Selecting one of the crystals that contain carbon by its volume per atom

The search looks among 13 crystals that contain carbon for one with a volume per atom of 18.2 Å³, within 0.4 Å³. Each candidate is calculated in turn with PBE in the unnamed plane-wave code.

The mean atomic mass is already available for each candidate. It is shown in the table.

```
candidate   structure  mean atomic mass (u)
SiC5              R32                  14.7
SiC         rock salt                  20.0
SiC            Cmc2_1                  20.0
B3C2              R3m                  11.3
AlC              Cmmm                  19.5
Ta2C3           P-3m1                  79.6
BC          rock salt                  11.4
Cd3C       Cu3Au type                  87.3
Na2C           I4/mmm                  19.3
TiC3        ReO3 type                  21.0
Hf3C4            Cmmm                  83.4
Zr2C             R-3m                  64.8
BC             I4_122                  11.4
```

Earlier results for crystals that contain carbon show that those with a higher mean atomic mass mostly have a larger volume per atom. This trend guided the choice of candidates.

1. The first calculation, for Ta2C3, gives 10.2 Å³.
2. This falls short of the target. Cd3C is chosen next, since its mean atomic mass of 87.3 u is higher. The result is 18.1 Å³.

The crystal meets the condition. The search took two runs.